## Dependence of the mean nearest-neighbour distance of Sc2GaIn2N5 (R3m) on the strain along [0001] under uniaxial stress

The aim is to find the strain along [0001] under uniaxial stress at which the mean nearest-neighbour distance of Sc2GaIn2N5 (R3m) reaches 2.2726 Å, within 0.0007 Å. Calculations with PET-OMat-S in UPET are used to answer this. Calculations are available only at the settings 0, +1, +2 and +3 %.

Starting at 0 %, the calculation produces 2.2580 Å. It is established that stretching a crystal usually moves its atoms apart. Since the value so far is too low, the search moved to +1 %, where the calculation gave 2.2625 Å. A linear estimate from the last two results places the target near +3.2 %. The closest setting that can be used is +3 %, and it yields 2.2726 Å. Since this value is within the tolerance of the target value, no further runs are needed.